Question: at which biaxial strain in the (100) plane does the volume per atom of In2CoAu (Cmmm) reach 20.91 Å³, within 0.04 Å³? We answer this with PET-OMat-S calculations in UPET 0.3.1. Runs are only possible at 0, +1, +2 and +3 %.

Run 1 is at 0 % and gives 20.44 Å³.

The search stands at a value that is too low. It is known that stretching a crystal usually gives it more volume. Following that, the next setting is +1 %. It gives 20.65 Å³.

A linear estimate from the last two points puts the target near +2.2 %. We run +2 %, the closest setting. It gives 20.89 Å³.

That is close enough to 20.91 Å³. We stop after three runs.